**Searching yttrium-doped crystals for a wanted substitution energy**

Among 13 yttrium-doped crystals, the task is to find one with a substitution energy of 1.98 eV, within 0.10 eV. Candidates were run with MACE-MPA-0 in MACE 0.3.16, one by one.

For reference, here is the change in volume per atom of every candidate, taken from previous calculations.

| candidate | crystal structure | defect | change in volume (%) |
|---|---|---|---|
| LaC2 | I4/mmm | Y-doped, cell of 24 atoms | -2.114 |
| ZrTiMoSi6 | P2 | Y-doped, cell of 36 atoms | 1.211 |
| BaH2 | Pnma | Y-doped, cell of 24 atoms | -4.839 |
| Sc3Al2N5 | C2/m | Y-doped, cell of 30 atoms | 2.031 |
| Sr2ZnN2 | I4/mmm | Y-doped, cell of 25 atoms | -2.535 |
| LuPO4 | I4_1/amd | Y-doped, cell of 36 atoms | 1.001 |
| SrTiO3 | I4/mcm | Y-doped, cell of 40 atoms | 3.811 |
| BaSrCa2Sn2 | Pmn2_1 | Y-doped, cell of 24 atoms | -0.545 |
| HfNb3C4 | R-3m | Y-doped, cell of 32 atoms | 1.434 |
| La3Ag4Sn4 | Immm | Y-doped, cell of 33 atoms | -0.949 |
| SrSc2O4 | Cmcm | Y-doped, cell of 42 atoms | -1.378 |
| ScNi2 | cubic Laves | Y-doped, cell of 24 atoms | 1.607 |
| HfO2 | P4_2/nmc | Y-doped, +0.75% biaxial strain in the (001) plane, cell of 24 atoms | 1.401 |

Earlier data on yttrium-doped crystals point the way here. Those with a larger change in volume per atom mostly show a higher substitution energy. The first candidate is Y-doped Sc3Al2N5, whose substitution energy comes out at 1.24 eV. Too low, so we looked for a larger change in volume per atom. The choice is Y-doped SrTiO3, whose change in volume per atom is 3.811 %, and the result is 1.94 eV. That settles it. This crystal is the one looked for, after two runs in total.